Setting the mean nearest-neighbour distance of Rb5AgTe3 (P-62m) by adjusting the pressure

At which pressure does the mean nearest-neighbour distance of Rb5AgTe3 (P-62m) come to 3.1865 Å, within 0.0100 Å? This is determined here with MACE-MPA-0 calculations carried out in MACE 0.3.16. Runs can be carried out only at 0, 1, 2 and 4 GPa, so the answer has to be found among these settings.

The initial run is made at 0 GPa and gives 3.2855 Å.

So far the value is too high. Since pressure usually brings the atoms closer together, the next setting should lie on the side that corrects this, and 2 GPa was chosen. It gave 3.2057 Å.

The direction of the last step was right, but its size was not sufficient. At 4 GPa, further along, the calculation gives 3.1538 Å.

The closest result is that of 2 GPa, with 3.2057 Å. It belongs to one of the two neighbouring settings 2 GPa and 4 GPa, whose results enclose the target of 3.1865 Å without either falling within the tolerance. A straight line between them reaches the target at about 2.7 GPa.